Using r2SCAN in the unnamed code, we calculate the volume per atom of one candidate after another from 12 crystals that contain manganese until one comes within 0.500 Å³ of 13.799 Å³. The table below gives the mean atomic mass of each candidate, which is known in advance.

\begin{tabular}{lr}
\hline
candidate & mean atomic mass (u) \\
\hline
Ti3NbMn4 (C2/m) & 57.03 \\
MnZn4Se5 (R3m) & 71.13 \\
Ti2MnFeO6 (R3) & 30.25 \\
Sr4MnPdO6 (C2/m) & 50.65 \\
MnCoF6 (R-3) & 28.48 \\
SrMnTeO6 (P312) & 40.68 \\
TaMn2 (P6\_3/mmc) & 96.94 \\
MnCd4Te4Se (R3m) & 109.39 \\
V2MnCoBi2 (R3m) & 105.62 \\
Mn3Ga2InNi6 (P-3m1) & 64.27 \\
MnFe2Si (Heusler) & 48.68 \\
Mn3Co3Pt2 (P4mm) & 91.47 \\
\hline
\end{tabular}

The choice is guided by earlier results for crystals that contain manganese, in which those with a higher mean atomic mass mostly have a larger volume per atom as well.

Starting with MnCoF6, we obtain a volume per atom of 11.824 Å³. That is too low, so the next candidate is a crystal with a higher mean atomic mass: SrMnTeO6, whose mean atomic mass is 40.68 u. It gives 13.450 Å³. The result for SrMnTeO6 is 13.450 Å³, which meets the target of 13.799 Å³. This took two runs.